The task: find the biaxial strain in the (0001) plane at which LiNbS2 (P-6m2) has a volume per atom of 15.371 Å³, give or take 0.020 Å³. Each trial is a PBEsol calculation run in GPAW. Keep in mind that results can be obtained for -1.5, -1, -0.5 and 0 % only, so those are the settings we can check.

At 0 %, the first calculation gives 15.646 Å³. So far the result is too high. Here it helps that stretching a crystal usually gives it more volume. Following that, we move to -0.5 %, which gives 15.537 Å³. Still short of the target after a step in the right direction. We try -1 %, further on, and get 15.431 Å³. A straight line through the last two runs reaches the target at about -1.28 %. The nearest available setting is -1.5 %, and it gives 15.326 Å³. Neither -1.5 % nor -1 % gives a result within the tolerance, although the target of 15.371 Å³ lies between them and they are neighbouring settings. The nearer one is -1.5 %, at 15.326 Å³. If we join the two results with a straight line, the target is reached at about -1.29 %.